The question here is which of 9 films that contain sulfur reaches a surface energy of 0.504 J/m², give or take 0.010 J/m². We calculated the surface energy one candidate at a time, using PET-MAD-S 1.6 in UPET 0.3.1.

We start from the mean nearest-neighbour distances of the candidates, which were calculated before:

| candidate | crystal structure | film | mean nearest-neighbour distance (Å) |
|---|---|---|---|
| InCuSeS(11-20) | P3m1 | 8.0 Å | 2.3819 |
| PbSnS2(10-10) | R-3m | 8.3 Å | 2.6578 |
| ZnHg4S5(11-20) | R3m | 8.3 Å | 2.4280 |
| MgCdTeS(11-20) | P3m1 | 8.6 Å | 2.5135 |
| CdS(110) | zinc blende | 6.2 Å | 2.4825 |
| Sn2TeS3(010) | Imm2 | 8.0 Å | 2.5721 |
| Ge2SnTe2S(010) | Cm | 4.2 Å | 2.5885 |
| Cs2HfS3(010) | P2_1/m | 7.7 Å | 2.7068 |
| MgZn3S4(11-20) | P3m1 | 9.6 Å | 2.3048 |

Among films that contain sulfur, earlier results show that a lower surface energy is mostly found where the mean nearest-neighbour distance is larger. This guided our choice. First we calculated MgCdTeS(11-20): 0.294 J/m². Since this is too low, the next candidate should have a smaller mean nearest-neighbour distance. We chose MgZn3S4(11-20) (2.3048 Å) and got 0.513 J/m². So this is the crystal we were looking for.